Which of these 12 crystals that contain selenium has a Young's modulus of 111.83 GPa, within 4.00 GPa? We calculate the Young's modulus one candidate at a time with MACE-MPA-0 in MACE 0.3.16. The table below collects the volume per atom of each candidate, taken from earlier calculations.

```
candidate    structure  volume per atom (Å³)
Mg2SeS            R-3m                 19.24
Sn4Pb2Se3S3       P2/m                 27.29
Zr4SeC2S         P-3m1                 16.06
Sr5TeSe4          I4/m                 32.54
Mn4Te2SeS          R3m                 28.66
Pt3Te2Se4         C2/m                 24.07
In2SeS          P4/mmm                 24.58
LaNbSe4           C2/c                 27.19
MgCd2Se2S         P2_1                 27.82
GaCuBSe4           I-4                 21.04
K6TaNbSe16          C2                 31.59
CsTe2Se6          R-3m                 36.04
```

For crystals that contain selenium, past results suggest that a lower Young's modulus usually comes with a larger volume per atom. We pick candidates with that in mind.

Our first calculation, for K6TaNbSe16, gives 16.26 GPa. To bring the value up to the target, we chose a crystal with a smaller volume per atom, namely Pt3Te2Se4 at 24.07 Å³. The result is 46.56 GPa. The value is too low, so we went for Mg2SeS, which has a smaller volume per atom of 19.24 Å³. It gives 111.14 GPa. So this is the crystal we were looking for, and the search ends after three runs.